To find a crystal among 9 crystals of space group Pm-3m that contain nitrogen with a lattice parameter a of 4.5683 Å to within 0.0200 Å, sequential TPSS calculations were carried out in VASP 6.6.1.

The table below gives the known mean atomic mass of each candidate.

| candidate | mean atomic mass (u) |
|---|---|
| Sc4CN3 | 29.2 |
| HfIn3N4 | 72.4 |
| Ti4CN3 | 30.7 |
| InNi3N | 61.0 |
| V4CN3 | 32.2 |
| Hf4CN3 | 96.0 |
| Zr4CN3 | 52.4 |
| La3InN | 109.1 |
| In4CN3 | 64.2 |

Among crystals of space group Pm-3m that contain nitrogen, a higher mean atomic mass had mostly gone with a larger lattice parameter a in earlier results, and this was used to select the next candidate. The first candidate was InNi3N, with a calculated lattice parameter a of 3.8499 Å. To raise the result, we selected La3InN, whose mean atomic mass of 109.1 u was higher, and obtained 5.1147 Å. A linear estimate from the last two results indicated a mean atomic mass of about 88.3 u. The nearest remaining candidate, Hf4CN3 (96.0 u), yielded 4.5539 Å. This crystal was accordingly the one sought, and no further candidates were examined after three runs.